## Finding the pressure that gives KNa2Sb (Heusler) its wanted band gap

The task: find the pressure that gives KNa2Sb (Heusler) a band gap of 1.28 eV, within 0.03 eV. We use PBEsol in SIESTA 5.4.2. Only the settings 0, 1.5, 3 and 6 GPa are available for a run, and the search stays within them.

At 0 GPa, the first calculation yields 0.77 eV. The search starts at the end of the available range, but the value there is too low. As a result, every remaining candidate lies on one side, and 3 GPa comes next. It yields 1.29 eV.

This meets the target of 1.28 eV within the tolerance, after two runs in total. Exactly 1.28 eV would correspond to about 2.94 GPa, interpolating between the runs.